The aim is to find, among 11 films with (001) faces, one with an ionisation energy of 5.2 eV to within 0.2 eV. Each candidate was calculated in turn with r2SCAN in VASP.

From earlier calculations, the candidates have the following band gaps:

```json
[
  {"candidate": "NaMgSb(001)", "crystal structure": "P4/nmm", "film": "7.6 Å", "band gap (eV)": 1.771},
  {"candidate": "CsK2I3(001)", "crystal structure": "–", "film": "12 Å, K at the surface", "band gap (eV)": 4.183},
  {"candidate": "SiGe(001)", "crystal structure": "C2/c", "film": "4.8 Å, H-capped", "band gap (eV)": 2.141},
  {"candidate": "CaI2(001)", "crystal structure": "Pnnm", "film": "4.5 Å", "band gap (eV)": 4.697},
  {"candidate": "CaZnF4(001)", "crystal structure": "I4_1/a", "film": "8.2 Å", "band gap (eV)": 5.797},
  {"candidate": "KSbS2(001)", "crystal structure": "C2/c", "film": "11.7 Å", "band gap (eV)": 1.645},
  {"candidate": "BiVO4(001)", "crystal structure": "I4_1/a", "film": "5.8 Å", "band gap (eV)": 2.983},
  {"candidate": "ScNbO4(001)", "crystal structure": "P2/c", "film": "10.1 Å", "band gap (eV)": 3.474},
  {"candidate": "PbSe(001)", "crystal structure": "rock salt", "film": "9.3 Å", "band gap (eV)": 1.075},
  {"candidate": "MgInBr3(001)", "crystal structure": "Pnma", "film": "15.1 Å", "band gap (eV)": 2.292},
  {"candidate": "NaBF4(001)", "crystal structure": "Cmcm", "film": "6.9 Å", "band gap (eV)": 8.846}
]
```

For films with (001) faces, earlier results show that a larger band gap mostly goes with a higher ionisation energy. The choice of candidate follows this. Starting with KSbS2(001), we obtain 4.9 eV. That is too low, so next is a crystal with a larger band gap: SiGe(001), at 2.141 eV. It gives 5.1 eV. That identifies the crystal sought, and no further candidates are needed.